## Thickness of a film with (110) faces required for a target minimum direct gap of PbSe (rock salt)

At which thickness of a film with (110) faces does the minimum direct gap of PbSe (rock salt) reach 2.3 eV, within 0.1 eV? Calculations with HSE06 in VASP 6.6.1 answer this. Structures had been relaxed with PBE before these calculations. The choice of setting is restricted to 4.4, 8.8, 13.2 and 17.6 Å.

The search begins at 8.8 Å, giving 1.8 eV.

Too low. One run gives no direction, so a second is made at 13.2 Å: 1.5 eV.

Since the last step led away from the target, the search turns to 4.4 Å, giving 2.4 eV.

The target 2.3 eV is met within the tolerance, which ends the search after three runs.

The runs above are tabulated in the order made.

| thickness (Å) | minimum direct gap (eV) |
|---|---|
| 8.8 | 1.8 |
| 13.2 | 1.5 |
| 4.4 | 2.4 |